## Mg2PBr (P-6m2): finding the share of P replaced by As that gives a chosen density

At which share of P replaced by As does the density of Mg2PBr (P-6m2) come to 2.84 g/cm³, within 0.03 g/cm³? I answered this with TPSS calculations in VASP 6.6.1. The available settings are 0, 33.3, 66.7 and 100 %. No runs are possible between or beyond these values.

I began with a run at 66.7 % and got 3.03 g/cm³.

The result lies above the target, but one run says nothing about the direction, so I added a run at 0 %. That gave 2.66 g/cm³.

Following a straight line through the last two runs leads to about 32 %. The nearest available setting, 33.3 %, gave 2.85 g/cm³.

Since this lies within the tolerance, no further runs were needed. The search took three runs in total.